### Adjustment of share of Se replaced by S to a target mean nearest-neighbour distance in W3TeSe5 (single layer)

The question is at which share of Se replaced by S the mean nearest-neighbour distance of W3TeSe5 (single layer) reaches 2.448 Å, within 0.004 Å. It is answered by calculations with GFN1-xTB in tblite. At settings other than 0, 40, 60, 80 and 100 %, no runs could be done.

Starting at 80 %, one obtains 2.457 Å. The value lies above the target. To establish the direction of change, a further run is made at 60 %, which yields 2.470 Å. A straight line fitted through the two latest points meets the target near 94 %. The closest setting available, 100 %, yields 2.447 Å. With this value the tolerance is met, and the search is complete.